You wanted to know at which biaxial strain in the (0001) plane Si3Ge6Sn5 (R3m) has a mean nearest-neighbour distance of 2.5112 Å, to within 0.0008 Å. I ran PET-OMat-S+D3(BJ) in UPET 0.3.1 at several settings to find out. Keep in mind that the calculations can only be done at -1.5, -1, -0.5 and 0 %.

At 0 %, the first result was 2.5218 Å.

With the current value too high, and given that stretching a crystal usually moves its atoms apart, the sensible next step was −1 %. It produced 2.5116 Å.

This lands close enough to the target of 2.5112 Å, and the search ended after two runs.